## Matching a required elastic constant C11 among crystals of space group R-3m

Calculations with r2SCAN+rVV10 in VASP, made for one candidate at a time, are to find which of 11 crystals of space group R-3m has an elastic constant C11 of 343 GPa, within 10 GPa.

The table below lists the mean nearest-neighbour distance of each candidate, taken from calculations made earlier.

| candidate | mean nearest-neighbour distance (Å) |
|---|---|
| InAuO2 | 2.080 |
| SnPbBr4 | 3.013 |
| Sc2Te2Se | 2.832 |
| Bi2Te2Se | 3.057 |
| HfGeN2 | 2.267 |
| ZrGeN2 | 2.290 |
| GeSnN2 | 2.292 |
| InAgO2 | 2.100 |
| GaInN2 | 2.189 |
| SnPbI4 | 3.209 |
| ScGaN2 | 2.167 |

Since earlier results for crystals of space group R-3m mostly pair a larger mean nearest-neighbour distance with a lower elastic constant C11, the candidates are chosen accordingly.

GaInN2 is taken first, with a result of 375 GPa.

Since the value is too high, ZrGeN2 is chosen next for its larger mean nearest-neighbour distance of 2.290 Å. It yields 324 GPa.

A straight line through the last two results suggests a mean nearest-neighbour distance near 2.252 Å. HfGeN2, at 2.267 Å, is the nearest remaining candidate and yields 349 GPa.

The value matches 343 GPa within the tolerance, so this is the crystal sought.